Target surface energy among films that contain indium

PET-OMat-S calculations in UPET, one candidate at a time, seek a surface energy of 0.825 J/m² (within 0.040 J/m²) among 12 films that contain indium.

Earlier calculations provide the mean nearest-neighbour distance of every candidate, listed below.

```json
[
  {"candidate": "InP(110)", "crystal structure": "zinc blende", "film": "6.3 Å", "mean nearest-neighbour distance (Å)": 2.5603},
  {"candidate": "Ga2In3(100)", "crystal structure": "I4/mmm", "film": "5.1 Å", "mean nearest-neighbour distance (Å)": 3.0555},
  {"candidate": "AlIn4As2P3(11-20)", "crystal structure": "R3m", "film": "8.3 Å", "mean nearest-neighbour distance (Å)": 2.5207},
  {"candidate": "GaIn3N4(010)", "crystal structure": "Cm", "film": "8.6 Å", "mean nearest-neighbour distance (Å)": 2.0376},
  {"candidate": "CuInS2(110)", "crystal structure": "I-42d", "film": "9.9 Å", "mean nearest-neighbour distance (Å)": 2.3235},
  {"candidate": "CaIn(100)", "crystal structure": "I4/mmm", "film": "3.6 Å", "mean nearest-neighbour distance (Å)": 3.1291},
  {"candidate": "Al2GaInSb4(010)", "crystal structure": "Cm", "film": "4.4 Å", "mean nearest-neighbour distance (Å)": 2.6696},
  {"candidate": "InCd2CuS4(100)", "crystal structure": "I-42m", "film": "14.1 Å", "mean nearest-neighbour distance (Å)": 2.4104},
  {"candidate": "ScInN2(10-10)", "crystal structure": "R-3m", "film": "3.8 Å", "mean nearest-neighbour distance (Å)": 2.1410},
  {"candidate": "Y2Sc2InN5(100)", "crystal structure": "C2/m", "film": "14.4 Å", "mean nearest-neighbour distance (Å)": 2.2174},
  {"candidate": "GaInO3(10-10)", "crystal structure": "P6_3/mmc", "film": "11.5 Å", "mean nearest-neighbour distance (Å)": 1.9960},
  {"candidate": "InSe(110)", "crystal structure": "rock salt", "film": "10.5 Å", "mean nearest-neighbour distance (Å)": 2.8593}
]
```

In earlier results for films that contain indium, the surface energy is mostly lower where the mean nearest-neighbour distance is larger. Candidates are chosen accordingly.

The search starts with Ga2In3(100), whose surface energy comes out as 0.452 J/m². Too low, hence a smaller mean nearest-neighbour distance. InSe(110), at 2.8593 Å, gives 0.179 J/m². Contrary to the rule of thumb, the value for InSe(110) departs from the target. Other factors than mean nearest-neighbour distance matter, and the search goes on. Since the value is too low, the search moves to a smaller mean nearest-neighbour distance: InCd2CuS4(100) (2.4104 Å), giving 0.799 J/m². The value falls inside the tolerance, so the search stops with this crystal.